### Locating a target volume per atom among crystals that contain cadmium

Among 15 crystals that contain cadmium, one with a volume per atom of 32.082 Å³, within 0.300 Å³, is sought. Candidates are calculated one at a time with Stillinger-Weber in LAMMPS.

The mean atomic mass of each candidate is already known and is listed below.

```
candidate,structure,mean atomic mass (u)
Zn2Cd2TeSe2S,P31m,84.1
ZnCd2Te3,Cc,112.2
CdHg3SeS3,Amm2,111.2
ZnCd3Te4,Cm,114.1
Cd4TeSe2S,Pmm2,95.9
CdTe,P3_221,120.0
Zn5CdTe5S,P3m1,92.4
ZnCd4Te3Se2,R3m,105.6
Zn8Cd2TeSeS8,Pm,60.5
Zn2Cd4Se5S,Cm,83.9
Zn3Cd4HgTe8,C2,116.7
Cd3TeS2,Cmc2_1,88.2
HgCdSe2,P6_3mc,117.7
Cd6Te4SeS,P3,108.0
Cd3Te2S,I-4m2,104.1
```

The choice is guided by earlier results for crystals that contain cadmium, in which the volume per atom is mostly larger where the mean atomic mass is higher.

The first candidate is Cd6Te4SeS, with a volume per atom of 31.220 Å³. Since the result is too low, ZnCd2Te3 is taken next, with its higher mean atomic mass of 112.2 u. It gives 32.008 Å³. This crystal matches the target, and the search ends here.